**Biaxial strain in the (001) plane needed for a chosen minimum direct gap in CdS (zinc blende)**

We looked for the biaxial strain in the (001) plane at which the minimum direct gap of CdS (zinc blende) comes to 2.49 eV, allowing a tolerance of 0.01 eV. Each run used PBE0 in PySCF. The geometries used here come from an earlier relaxation with PBE, not with the method that produced the tabulated values. Bear in mind that we can only look at 0, +1, +2 and +3 %, since those are the settings for which runs can be done here.

At +3 %, the starting point, the result is 2.30 eV. The first run sat at one end of the available settings and its value came out too low. That leaves only the settings on one side, so the next run uses +1 %, which gives 2.42 eV. A straight line through the last two runs reaches the target at about -0.2 %. The nearest available setting is 0 %, which gives 2.49 eV. The search is finished: the result lies within the tolerance, reached in three runs.

The following table gathers the runs described above, listed in the sequence in which they were made.

```
strain (%)  minimum direct gap (eV)
3                              2.30
1                              2.42
0                              2.49
```